The task is to find, among 14 crystals of four elements, one with a mean nearest-neighbour distance of 2.160 Å, within 0.030 Å. Candidates are calculated one by one with PBEsol in VASP. The table lists the mean atomic mass of each candidate, which is already known:

| candidate | structure | mean atomic mass (u) |
|---|---|---|
| Zn3CdS2O2 | Amm2 | 50.58 |
| Ag4SeSO8 | F222 | 47.89 |
| Ga5InSb3N3 | Cm | 72.56 |
| ZrHfSi2O8 | I-4m2 | 37.82 |
| Nb2WCN2 | P3m1 | 68.28 |
| CaLa2Cu2O6 | I4/mmm | 49.18 |
| Ca2SeSO2 | R3m | 37.20 |
| KLiAgI3 | Pmm2 | 89.10 |
| AlGa2InSe6 | Cm | 75.51 |
| ScAgTeS | I2_12_12_1 | 78.12 |
| Ba2NaClO6 | Fm-3m | 42.91 |
| La2Ru6Si3Ge | P-6m2 | 86.76 |
| AlBSbN | Pmm2 | 43.39 |
| Mg4Pb4SeS7 | Cm | 76.84 |

For crystals of four elements, mean atomic mass and mean nearest-neighbour distance mostly rise together in earlier results. A higher mean atomic mass thus points to a larger mean nearest-neighbour distance. This rule is limited to crystals of four elements. CaLa2Cu2O6 is calculated first and gives 2.098 Å. Since the result is too low, the next choice is Zn3CdS2O2, with a higher mean atomic mass of 50.58 u. The calculation gives 2.085 Å. The result for Zn3CdS2O2 moved away from the target, against the rule of thumb. So the mean atomic mass is not all that counts. The search continues. Since the result is too low, the next choice is Ga5InSb3N3, with a higher mean atomic mass of 72.56 u. The calculation gives 2.145 Å. The result matches the target within the tolerance. The search ends with this crystal after three runs.